# Biaxial strain in the (0001) plane and the volume per atom of Si5Sn (P3m1): locating a target value

We want the volume per atom of Si5Sn (P3m1) to be 22.54 Å³, within 0.08 Å³. The question is which biaxial strain in the (0001) plane gives this. Calculations with TPSS in VASP answer it. Calculations are available only at -2.4, -1.2, 0, +1.2 and +2.4 %.

First, a run at +2.4 %. This gives 23.38 Å³. We have a value that is too high. It is known that stretching a crystal usually gives it more volume. This points to +1.2 % as the next setting. That run gives 22.94 Å³.

The last two runs define a straight line. On it, the target lies at roughly +0.1 %. The closest setting we can use is 0 %, which gives 22.49 Å³. That is within the tolerance, and no further run is needed.